For W2Mo2Se5S3 (P3m1), the task is to tune the biaxial strain in the (0001) plane until the effective electron mass is 0.47 mₑ to within 0.01 mₑ. The calculations were done with PBE+D3(BJ) in VASP. The calculations can only be done at -3, -2, -1 and 0 %. Any answer has to come from that set.

I started at 0 % and got 0.59 mₑ. Since the first run used an extreme setting and its value was too high, the search can only move one way from there. The next run, with −1 %, gave 0.54 mₑ. Drawing a straight line through the last two results puts the target at roughly −2.4 %. The closest available setting, −2 %, gives 0.49 mₑ.

That moved the right way but not far enough, so the next run is further on, at −3 %. It gives 0.46 mₑ. Good enough, as it's inside the tolerance, and the search ends there. For exactly 0.47 mₑ, interpolation between runs gives a setting of about −2.67 %.